Among 11 crystals that contain carbon, we look for one with a formation energy of 0.608 eV/atom within 0.060 eV/atom. PET-MAD-S 1.6 calculations in UPET handle one candidate after the other.

From earlier calculations, the volume per atom of every candidate is known:

| candidate | structure | volume per atom (Å³) |
|---|---|---|
| Ge5Pb4C | R3m | 28.133 |
| TiNbCN | P4/mmm | 10.503 |
| Sc2CS | R3m | 20.032 |
| NbVC | I-4m2 | 12.816 |
| ZrSi4C5 | I-4 | 11.373 |
| Hf3Mo3C2N4 | P3m1 | 11.239 |
| Si3Ge2C | Cmc2_1 | 16.750 |
| In7CCl12 | R-3 | 26.060 |
| In2TeC | R3m | 24.832 |
| TiSi4C5 | R3m | 10.879 |
| TiAlCN | R3m | 9.304 |

For crystals that contain carbon, earlier results link a larger volume per atom to a higher formation energy in most cases, and the choice of the next candidate follows this trend. For NbVC, the first candidate, the calculation yields -0.430 eV/atom. That is too low, so the next candidate has a larger volume per atom: In2TeC, at 24.832 Å³. It gives 0.343 eV/atom. To raise the value, the next candidate is Ge5Pb4C, with a larger volume per atom of 28.133 Å³. It gives 0.585 eV/atom. This crystal reaches the target of 0.608 eV/atom within the tolerance, and the search stops.